For Ru (hcp), we vary the biaxial strain in the plane normal to [001] until the pressure matches 17.0 GPa to within 1.0 GPa, calculated with PBEsol in the unnamed plane-wave code. The accessible settings are restricted to -3, -2.5, -1.5, -1, -0.5, +0.5, +1, +1.5, +2 and +3 %.

At +3 %, the initial calculation yields -12.0 GPa. The value obtained so far is too low. It is known that stretching a crystal lowers the pressure in it, so the search moves to +2 % and obtains -8.6 GPa. Right direction, insufficient step: we continue to +1.5 % and obtain -6.6 GPa. A straight line through the last two runs reaches the target at about -4.40 %. The nearest available setting, -3 %, gives 17.5 GPa. This lies within the tolerance, and the search ends after four runs.